# Films with (110) faces screened for a given ionisation energy

Calculations with PBE in VASP 6.6.1 were run one candidate at a time to find which of 14 films with (110) faces had an ionisation energy of 7.300 eV, within 0.200 eV. The calculations started from crystal structures that had been relaxed with PBEsol.

We started from the band gap of the candidates, which earlier calculations had already provided, as given below.

```
candidate,crystal structure,film,band gap (eV)
ZnF2(110),rutile,10.0 Å,3.06
Mg2CdO3(110),I4/mmm,4.4 Å,1.42
HgTe(110),zinc blende,6.9 Å,0.76
CdTe(110),zinc blende,18.4 Å,1.17
TiInF4(110),P-43m,7.2 Å,0.17
AgGaS2(110),I-42d,8.0 Å,1.72
SrTe(110),rock salt,7.0 Å,1.00
SnSeS(110),Imma,5.3 Å,1.02
SiC(110),zinc blende,"12.3 Å, H-capped",1.81
SiO2(110),rutile,14.8 Å,3.90
TaBiO4(110),I4_1/amd,10.5 Å,3.12
MgZnO2(110),–,"8 Å, Zn at the surface",1.29
InSb(110),zinc blende,6.9 Å,0.15
Li3Al3Cl2F10(110),–,"9 Å, Cl at the surface",5.38
```

Earlier results for films with (110) faces showed that those with a larger band gap mostly had a higher ionisation energy, and this guided the choice of candidates.

We started with SiO2(110), which gave 7.869 eV.

Since the value was too high, the next candidate had a smaller band gap. This was TaBiO4(110), with a band gap of 3.12 eV, and it gave 7.346 eV.

This crystal met the requirement, and no further candidates were checked.